Isotropic strain required for a specified pressure in Sn (diamond)

This memo records a search for the isotropic strain at which Sn (diamond) has a pressure of 4.1 GPa, within 0.3 GPa, using PBE in the unnamed code. Only the settings -3, -2.5, -2, -1.5, -1, -0.5, +0.5, +1, +1.5, +2, +2.5 and +3 % can be run.

The first run, at −2.5 %, gives 3.3 GPa. Value so far: too low. Known behaviour: compressing the lattice raises the pressure. Next setting: −3 %, result 4.1 GPa. This satisfies the tolerance, so no further runs are needed. Total: two runs.